Searching crystals that contain iron for a given density

The task is to pick, from 15 crystals that contain iron, a crystal whose density is 9.066 g/cm³, within 0.200 g/cm³. The density is computed with LDA in the unnamed code, one candidate after another.

The table below lists the mean atomic mass of each candidate, which is known in advance.

| candidate | structure | mean atomic mass (u) |
|---|---|---|
| FePt | P4/mmm | 125.5 |
| LiFeP | P4/nmm | 31.3 |
| FeO | rock salt | 35.9 |
| FeSi | P2_13 | 42.0 |
| Mg2FeH6 | Fm-3m | 12.3 |
| FeSe2 | Pnnm | 71.3 |
| SrFe2As2 | I4/mmm | 69.8 |
| FeSi2 | P4/mmm | 37.3 |
| FeNi | P4/mmm | 57.3 |
| FeNi3 | Cu3Au type | 58.0 |
| FeAs2 | Pnnm | 68.6 |
| FeB4 | Pnnm | 19.8 |
| FeSi | CsCl type | 42.0 |
| Fe3Rh | Fm-3m | 67.6 |
| FeO | CsCl type | 35.9 |

Earlier results show that, for crystals that contain iron, those with a higher mean atomic mass mostly have a higher density. The choice of candidates follows this.

First up is FeNi3, and its density is 9.397 g/cm³. Too high, so the next choice is FeNi, whose mean atomic mass is lower at 57.3 u. The result is 9.200 g/cm³. That is within tolerance, so this crystal is the answer to the search.